Calculations with rev-vdW-DF2 in VASP serve to find the pressure at which the volume per atom of GaB5P3N3 (P-6m2) equals 12.802 Å³ within 0.040 Å³. No settings other than 0, 0.5, 1, 1.5 and 2 GPa were accessible to the calculations.

At 0 GPa, the first run yields 13.236 Å³. The value so far is too high. Since pressure lowers the volume per atom, the next setting is 0.5 GPa, which gives 13.007 Å³.

A linear estimate from the last two runs puts the target near 0.95 GPa. The closest setting available is 1 GPa, which gives 12.808 Å³. This is close enough to the target, and three runs suffice.